# Finding the number of layers at which SnF4 (I4/mmm) reaches a target band gap

The question here is at which number of layers the band gap of SnF4 (I4/mmm) reaches 5.92 eV, within 0.04 eV. Calculations with HSE06@PBE in GPAW 26.7.0 are used to answer it. All calculations start from structures relaxed earlier with r2SCAN+D3(BJ). Within this work, runs are possible at 1, 2, 3 and 4 layers and at no other settings.

Starting at 4 layers, the calculation gives 5.83 eV.

Because the opening run already used the outermost setting and came out too low, the search could move in one direction only. The next run used 3 layers, with the result 5.93 eV.

This is within the tolerance, so the search ends here.